Which of 9 crystals of space group P2/m has a volume per atom of 16.294 Å³, within 0.200 Å³? The volume per atom is calculated with EAM in LAMMPS, one candidate at a time. For every candidate, the mean atomic mass is already known:

| candidate | mean atomic mass (u) |
|---|---|
| CoNiPt | 104.24 |
| Co5NiCu2 | 60.06 |
| Al5Ni | 32.27 |
| WMo | 139.90 |
| Co3Ni4Pt | 75.83 |
| TaW6Mo | 172.49 |
| W3Mo | 161.87 |
| TiTa7 | 164.31 |
| Cu5Au | 85.78 |

Earlier results for crystals of space group P2/m show a pattern. Those with a higher mean atomic mass mostly have a larger volume per atom. That helps steer the search.

Starting with Cu5Au, we get 12.498 Å³.

The result is too low. The next pick is TiTa7, with a higher mean atomic mass of 164.31 u. It returns 17.976 Å³.

By a linear estimate, the target sits at a mean atomic mass of about 140.20 u. The best match left is WMo, whose mean atomic mass is 139.90 u. The calculation gives 15.799 Å³.

Drawing a straight line through the last two results suggests a mean atomic mass of about 145.45 u. Next is W3Mo, which comes nearest with 161.87 u. It returns 15.872 Å³.

Here the search comes to an end. The results and the guiding rule suggest that the mean atomic mass of the wanted crystal lies between 161.87 u and 164.31 u. Every untried candidate lies outside that range. The best result, 15.872 Å³, belonged to W3Mo. That closes the search after four runs.